The formation energy of crystals of space group Pmmm and the choice of a crystal

We now seek, among 10 crystals of space group Pmmm, a crystal with a formation energy of -2.81 eV/atom, allowing 0.09 eV/atom. The formation energy is obtained with PBEsol in the unnamed plane-wave code for one candidate after another.

What we know in advance is the mean atomic mass of each candidate, shown in the table below.

```
candidate   mean atomic mass (u)
InFe3Co3Ir                  81.4
NiIrW2                     154.6
MgZnCdSnO4                  48.1
IrRuWMo                    143.3
Ti2NbVO8                    30.6
InFe3Co4                    64.8
ZrTa3C4                     85.3
HfCoSi2                     73.4
NiIr2RuSi8                  64.1
Sr2MnInO5F                  44.4
```

In earlier results for crystals of space group Pmmm, the crystals whose mean atomic mass is higher mostly have a formation energy that is higher. This trend guides the choice. First we calculate Sr2MnInO5F, which gives -2.30 eV/atom. To bring the value down, we move to a lower mean atomic mass and take Ti2NbVO8, at 30.6 u. The calculation gives -2.80 eV/atom. This crystal satisfies the search, which ends here after two runs.